## Finding the share of S replaced by Se that gives ZrS2 (P2_1/c) a set band gap

The task was to find the share of S replaced by Se that brought the band gap of ZrS2 (P2_1/c) to 0.742 eV, within 0.020 eV. Calculations were done with r2SCAN+D3(BJ) in the unnamed code. The search was limited to the settings for which runs were possible, namely 0, 37.5, 62.5, 75 and 100 %.

At 37.5 %, the first result was 0.834 eV. The value was above the target, and the direction was not yet known, so we tried 62.5 % next. This gave 0.730 eV. This met the target of 0.742 eV within the tolerance after two runs in total.